Which of 11 crystals of space group P3m1 has an effective hole mass of 0.62 mₑ, within 0.03 mₑ? Candidates are calculated one by one with PBE in SIESTA. The crystal structures used here had been relaxed with r2SCAN. For each candidate, band gap is already known from earlier calculations:

```
candidate   band gap (eV)
InAlN2              0.479
Mg3Zn3SeS5          2.092
ScAlN2              2.834
YGa2BN4             1.777
Ga2InBN4            1.074
LaYO3               4.004
Zn4CdS5             1.663
GaAlN2              2.719
ScIn2BN4            0.778
Zn2CdSe3            0.964
ScGa2BN4            2.130
```

Earlier results for crystals of space group P3m1 show that a larger band gap mostly comes with a larger effective hole mass. This guides the choice of candidate.

First candidate: InAlN2. Effective hole mass: 0.45 mₑ. The result is below target, so ScIn2BN4, with a larger band gap of 0.778 eV, is next. It gives 0.42 mₑ. Against expectation, ScIn2BN4 lands further from the target. So band gap is not the only factor. Result too low. Next candidate Ga2InBN4, band gap 1.074 eV, larger than before. Result 0.46 mₑ. Line through the last two results: band gap ≈ 2.258 eV. Nearest candidate left is ScGa2BN4 at 2.130 eV. It gives 0.79 mₑ. Linear estimate: band gap near 1.586 eV. Zn4CdS5, at 1.663 eV, is nearest among those left and gives 0.64 mₑ. Target met. This crystal ends the search after five runs.